Search over share of Lu replaced by Sc for a chosen longitudinal speed of sound of LuMg (CsCl type)

For LuMg (CsCl type) I look for the share of Lu replaced by Sc that brings the longitudinal speed of sound to 5.542 km/s, give or take 0.100 km/s, using PET-OMAD-S in UPET. I can only run the calculations at 0, 33.3, 66.7 and 100 %.

At 33.3 % the first run gives 3.791 km/s.

That is too low, and one run does not tell me which way to move, so I try 100 % next. It gives 5.532 km/s.

That is inside the tolerance, and I need no further runs.